Biaxial strain in the (001) plane and the density of PtS (P4_2/mmc)

We seek the biaxial strain in the (001) plane at which PtS (P4_2/mmc) has a density of 9.826 g/cm³, within 0.010 g/cm³. The answer comes from PBE calculations in VASP. The calculations can be done at -0.75, 0, +0.75 and +1.5 % only.

At 0 %, the first run yields 9.915 g/cm³. A value that is too high calls for a change of setting. Since stretching a crystal usually lowers its density, the change went toward +0.75 %. This gave 9.827 g/cm³. The value falls within the tolerance. The search took two runs in all.